Aim of this experiment: find the biaxial strain in the (100) plane that brings the volume per atom of Si2GeSn3N8 (Pm) to 14.005 Å³ (tolerance 0.030 Å³). Method: MACE-MPA-0, as implemented in MACE. The runs can only be carried out at the following settings: -1, 0, +1 and +2 %.

The starting point is 0 %, with a result of 13.825 Å³.

Known from physics: stretching a crystal usually gives it more volume. With the current value too low, the search moves to +1 % and obtains 13.997 Å³.

The target is reached within the tolerance after two runs, and the search is complete.